Here the task is to find the strain along the line at right angles to a shortest lattice vector under uniaxial stress that brings the ionisation energy of GaSe (single layer) to 6.252 eV, with a tolerance of 0.005 eV. The runs are done with HSE06@PBE in GPAW 26.7.0. I should add that the structures themselves were relaxed earlier with PBE, not with the method used for these values. For this question I work with the settings -3, -1.5, 0, +1.5 and +3 % only, because those are the ones at which a run can be done.

The first run, at 0 %, gives 6.286 eV. Too high, then. I do not yet know which way to move, so I try +1.5 %, which gives 6.255 eV. That is within the tolerance, so I stop here.